At what biaxial strain in the (001) plane does the density of TaAlN2O (C2/m) reach 6.694 g/cm³ within 0.010 g/cm³? Runs with SevenNet-l3i5 in SevenNet 0.13.0 settle this. Calculations are available only at 0, +0.8, +1.6 and +2.4 %, so the answer must be chosen from these settings.

Starting at 0 % gives 6.950 g/cm³. Because stretching a crystal usually lowers its density, a value that is too high calls for a move to +0.8 %. That setting gives 6.863 g/cm³.

A straight line through the two latest results gives about +2.35 % for the target. The nearest available setting, +2.4 %, yields 6.695 g/cm³. This agrees with the target of 6.694 g/cm³ within the tolerance, so the search ends after three runs.